This section seeks, among 11 crystals that contain vanadium, a crystal whose formation energy equals −0.36 eV/atom to within 0.05 eV/atom, with each candidate calculated in turn using PBEsol as implemented in GPAW 26.7.0.

As a starting point, the table below collects the mean nearest-neighbour distance of each candidate, as obtained in earlier calculations.

| candidate | mean nearest-neighbour distance (Å) |
|---|---|
| TiVSi2 (Pmmm) | 2.543 |
| VCdO3 (Cmmm) | 1.884 |
| ZrTi2VSi4 (Pmm2) | 2.560 |
| HfTaV2Si4 (Pmmm) | 2.535 |
| VCo2PtSi2 (P2_1/m) | 2.330 |
| Zr2VC3 (P-3m1) | 2.226 |
| VCoSi (Pnma) | 2.317 |
| HfTiVN3 (P3m1) | 2.122 |
| NaMgVO4 (Cmcm) | 1.825 |
| ZrTi2VSi4 (Pmmm) | 2.602 |
| VRu (CsCl type) | 2.576 |

The choice of candidates is guided by earlier results for crystals that contain vanadium, in which the formation energy is mostly higher where the mean nearest-neighbour distance is larger.

For the first candidate, VRu, the result is −0.20 eV/atom. Since this is too high, a crystal with a smaller mean nearest-neighbour distance is taken next: HfTaV2Si4, with a mean nearest-neighbour distance of 2.535 Å, which gives −0.35 eV/atom. This crystal thus meets the target of −0.36 eV/atom, which concludes the search.